## Finding a chosen effective electron mass in one of the crystals that contain boron

The task is to find a crystal with an effective electron mass of 0.548 mₑ, within 0.010 mₑ, among 13 crystals that contain boron. Calculations run one by one with r2SCAN+rVV10 in VASP 6.6.1. Known minimum direct gaps from earlier calculations, listed by candidate:

| candidate | structure | minimum direct gap (eV) |
|---|---|---|
| Ga2InBN4 | P3m1 | 1.39 |
| NaMgBO3 | C2/c | 4.68 |
| AlB5P3N3 | Amm2 | 0.83 |
| Al3B4N7 | Cm | 3.92 |
| InBN2 | Pmm2 | 0.47 |
| BaAl2B2O7 | R32 | 5.16 |
| AlGa2BN4 | P3m1 | 3.06 |
| B2PN | C2/m | 1.47 |
| AlBN2 | Pmm2 | 3.32 |
| GaB2N3 | Cmcm | 3.05 |
| B2PN | P-4m2 | 0.66 |
| GaB2N3 | Fmm2 | 4.12 |
| AlBN2 | Aem2 | 3.87 |

Among crystals that contain boron, a larger minimum direct gap mostly goes with a larger effective electron mass. This is known from earlier results. The search uses it to pick candidates.

The search starts with NaMgBO3, which gives 0.467 mₑ. Too low. So the next pick has a larger minimum direct gap. BaAl2B2O7, with 5.16 eV, gives 0.542 mₑ. This crystal fits. The search is complete after two runs.